Searching crystals of space group Pm for a wanted volume per atom

This search covers 13 crystals of space group Pm. The target is a volume per atom of 33.813 Å³, within 0.700 Å³. We run rev-vdW-DF2 in CP2K for one candidate at a time. Each candidate has a known mean atomic mass. You find it in the following table.

```
candidate     mean atomic mass (u)
ReMoS4                        68.4
Si2GeC                        35.2
NbW3Se7S                     102.4
Si5C3                         22.1
Cd5HgS6                       79.6
NbWSe2S2                      83.1
Nb3Al2GaN8                    36.7
Ge2SeS                        64.1
Ge4Bi3SbTe10                 128.6
ZnCd4HgS6                     75.7
Hf5Pt3Si8                    106.4
Hf2P3I3                      103.8
W4TeSe3S4                    102.3
```

Earlier results for crystals of space group Pm show a pattern. Those with a higher mean atomic mass mostly have a larger volume per atom. This guides our choice.

For Nb3Al2GaN8, the first candidate, the volume per atom is 13.807 Å³. This falls short. We try Ge4Bi3SbTe10, with a higher mean atomic mass of 128.6 u. It gives 33.895 Å³. This matches the target of 33.813 Å³. The search ends here.